Using PW91 in SIESTA 5.4.2, I searched for the pressure at which the mean nearest-neighbour distance of YRh (CsCl type) equals 2.951 Å, within a tolerance of 0.003 Å. Only the settings 0, 2, 4 and 8 GPa can be run, and no values in between.

A first run at 0 GPa gave a value of 2.969 Å.

With the result too high, I relied on the fact that pressure usually brings the atoms closer together. That points towards 2 GPa, which gave 2.953 Å. As this is within the tolerance, no further runs were needed. The search took two runs in total.